### Matching a wanted density of states near the Fermi level within crystals of space group P4mm

Which of 10 crystals of space group P4mm has a density of states near the Fermi level of 0.40 states/eV per atom, within 0.02 states/eV per atom? We calculate the density of states near the Fermi level for one candidate at a time with LAK in VASP. A relaxation with PBE precedes these calculations and supplies the crystal structures.

The table below lists the known mean atomic mass for every candidate.

| candidate | mean atomic mass (u) |
|---|---|
| MgZrOs2C4 | 68 |
| TaFeNiPt | 123 |
| Zr2HfTiN4 | 58 |
| Zr2HfVN4 | 58 |
| Zr2HfCrN4 | 59 |
| SrCaTiRuO6 | 37 |
| Zr2ZnPt | 111 |
| Fe2Ni3Ag3 | 76 |
| KTaFeBiO6 | 58 |
| MnGaNiAg | 73 |

The choice follows a trend in earlier results for crystals of space group P4mm: where the mean atomic mass is higher, the density of states near the Fermi level is mostly higher as well. The first candidate is Zr2HfVN4, with a density of states near the Fermi level of 0.28 states/eV per atom. Since the value is too low, the next choice is MnGaNiAg, with a higher mean atomic mass of 73 u. The calculation returns 0.51 states/eV per atom. We next calculate MgZrOs2C4, whose mean atomic mass of 68 u lies nearest to the estimate of about 66 u from a straight line through the last two results. It gives 0.49 states/eV per atom. This is too high, so the next candidate has a lower mean atomic mass: Zr2HfCrN4, at 59 u. It gives 0.29 states/eV per atom. The search closes without a result after four runs. To reach 0.40 states/eV per atom, the crystal needs mean atomic mass between 59 u and 68 u, according to the results so far and the search rule. The untried candidates all fall outside that range. Of the computed crystals, MgZrOs2C4 gives the closest value, 0.49 states/eV per atom.